Target for this series: a mean nearest-neighbour distance of 2.73 Å for Al (fcc), within 0.01 Å, by adjusting the pressure. Calculations are done with PET-OMAD-S in UPET 0.3.1. It should be recorded that runs were possible at 0, 3, 6 and 12 GPa and at no other settings.

At 3 GPa, the result was 2.80 Å.

The present result is too high, and because pressure usually brings the atoms closer together, the appropriate side of the range is clear. The next run, at 12 GPa, returned 2.73 Å.

The result agrees with the target of 2.73 Å within the tolerance, so no further runs are needed. The search took two runs.